Tuning the volume per atom of MgCdSeS (R3m) by strain along [11-20] under uniaxial stress

Task: find the strain along [11-20] under uniaxial stress at which the volume per atom of MgCdSeS (R3m) reaches 25.465 Å³, within 0.007 Å³. Calculations with PBEsol in VASP 6.6.1 answer this. Calculations can be set up at 0, +0.75, +1.5 and +2.25 % and at no other settings.

At 0 %, the result is 25.365 Å³. Stretching a crystal usually gives it more volume. As the value is too low, +0.75 % is the next setting to try. It gives 25.416 Å³.

A straight-line estimate gives about +1.47 %. The nearest setting, +1.5 %, yields 25.462 Å³. The target is met within the tolerance, which ends the search.